We sought which of 9 crystals that contain silicon has a volume per atom of 6.8 Å³, within 0.8 Å³, calculating the volume per atom one candidate at a time with PBE in the unnamed plane-wave code.

Each candidate's mean atomic mass, known in advance, is listed below.

| candidate | structure | mean atomic mass (u) |
|---|---|---|
| SiB4 | P3m1 | 14.27 |
| Si2C3 | P-6m2 | 18.44 |
| Lu2SiF3 | I4/mmm | 72.50 |
| Si5N3 | P-3m1 | 22.81 |
| TaSi2 | Pn-3m | 79.04 |
| Si4Ge | P6/mmm | 36.99 |
| Ru2SiGe3 | P6_3/mmc | 74.69 |
| SiSn5 | P-3m1 | 103.61 |
| SiC7 | P3_1 | 14.02 |

For crystals that contain silicon, earlier results indicate that the volume per atom is mostly larger where the mean atomic mass is higher. We use this to guide the choice.

We began with Si2C3, whose volume per atom comes out as 9.2 Å³. As the result is too high, SiC7 was taken next because of its lower mean atomic mass, 14.02 u, and it gives 6.9 Å³. Since this lies within the tolerance, this crystal is the one that was looked for, and two runs were needed in all.